Biaxial strain in the (010) plane as a means of adjusting the in-plane stress of Sn2TeS (Pm)

We searched for the biaxial strain in the (010) plane at which the in-plane stress of Sn2TeS (Pm) equals -0.4 GPa to within 0.1 GPa. All runs used PBEsol as implemented in GPAW. Only the settings -1.5, -0.75, +0.75 and +1.5 % can be computed.

The initial run at +1.5 % resulted in 0.8 GPa. So far the result is too high. It is known that more stretching needs more tensile stress. The search therefore moves to -0.75 %. There the value is -0.4 GPa. This meets the tolerance. In total, the search required two runs.